The question is which of 11 crystals of three elements has a minimum direct gap of 8.859 eV, within 0.300 eV. The minimum direct gap is calculated for one candidate at a time with GLLB-SC in GPAW. The geometries were not optimized with the present method. They had been relaxed with PBE+D3(BJ) in advance.

The table below gives the known mean atomic mass of every candidate.

```
candidate	structure	mean atomic mass (u)
CaClF	P3m1	32
AlCuF4	Cmmm	28
WMoS4	Pmmn	68
MgZnBr4	C2/m	68
BiSeCl	Pnma	108
ZrBrN	Pmmn	62
Pt2SnS6	P-3m1	78
W2SeS3	Cm	90
HfSeS	C2/m	97
AlClO	Pmmn	26
KNbCl6	F-43m	43
```

Earlier results show a trend for crystals of three elements: those with a higher mean atomic mass mostly have a smaller minimum direct gap. Candidates are chosen with this in mind.

The search starts with HfSeS, for which the calculation gives 1.141 eV. To bring the result up, a candidate with a lower mean atomic mass is needed. The next calculation is for AlClO, with a mean atomic mass of 26 u, and gives 9.389 eV. From the last two results, a straight line gives a mean atomic mass of about 31 u as the estimate for the target. The candidate closest to it among those remaining is CaClF (32 u), for which the calculation gives 8.833 eV. This satisfies the tolerance, so the crystal is the one sought. The search required three runs in total.